# Finding the share of Ga replaced by Al that gives Ga3InSb2As2 (Pm) a chosen lattice parameter b

At which share of Ga replaced by Al does the lattice parameter b of Ga3InSb2As2 (Pm) come to 4.204 Å, within 0.001 Å? Calculations with LDA in CP2K give the answer. Results can be looked up for the settings 0, 33.3, 66.7 and 100 %, but not for any intermediate setting.

Starting at 100 %, we obtain 4.215 Å. The first run was made at an extreme setting, and the result was above the target. Only one side of the range is left to try. With 66.7 % the value is 4.214 Å.

Right direction, not far enough. The next run is at 0 %, which gives 4.198 Å. A straight line through the last two runs reaches the target at about 25 %. The nearest setting available is 33.3 %, which gives 4.204 Å. That is close enough to the target of 4.204 Å, and the search ends after four runs.